# Search of crystals that contain zirconium for a given elastic constant C11

Goal: among 13 crystals that contain zirconium, find one with an elastic constant C11 of 150 GPa, within 10 GPa. Elastic constant C11 is calculated one candidate at a time with PET-OMAD-S in UPET 0.3.1. For each candidate, formation energy is already known from earlier calculations:

| candidate | structure | formation energy (eV/atom) |
|---|---|---|
| Zr4NbN5 | R-3m | −1.8138 |
| Lu3ZrP4 | Pm-3m | −1.4030 |
| ZrVN | P4/nmm | −1.3205 |
| Zr3Al | Pm-3n | −0.2611 |
| ZrNbB4 | P6/mmm | −0.9461 |
| ZrPtGe | half-Heusler | −1.0360 |
| Zr3HfCN3 | Pm-3m | −1.7414 |
| ZrHfN2 | R-3m | −1.9679 |
| ZrPd2Si2 | I4/mmm | −0.8828 |
| Zr4AlCd | P-6m2 | −0.2107 |
| CaZrBi2 | R-3m | −0.5987 |
| ZrVCN | R3m | −1.1049 |
| ZrV2N3 | P-3m1 | −1.3839 |

Guide for the selection: in earlier results for crystals that contain zirconium, formation energies and elastic constants C11 mostly move in opposite directions. First candidate: Lu3ZrP4. Elastic constant C11: 218 GPa. The result is above target, so ZrVCN, with a higher formation energy of −1.1049 eV/atom, is next. It gives 447 GPa. ZrVCN goes the wrong way. Formation energy alone does not decide the outcome. Result too high. Next candidate Zr4AlCd, formation energy −0.2107 eV/atom, higher than before. Result 154 GPa. The result is close enough to 150 GPa, so this crystal is the one. Search finished.